**Adjustment of the maximum zone-centre phonon frequency without LO shift of PtSe2 (CdI2 type) by variation of biaxial strain in the (0001) plane**

The aim is to find the biaxial strain in the (0001) plane at which the maximum zone-centre phonon frequency without LO shift of PtSe2 (CdI2 type) reaches 218 cm⁻¹, within 1 cm⁻¹. This is determined by calculations with PBE+D3(BJ) in GPAW 26.7.0. No settings other than -1.2, 0, +1.2 and +2.4 % are accessible in the calculations.

An initial calculation at 0 % resulted in 216 cm⁻¹. Being below the target, this value calls for a second run to show which way to go. At -1.2 %, 219 cm⁻¹ was obtained. This is within the tolerance of the target, and the search was ended after two runs.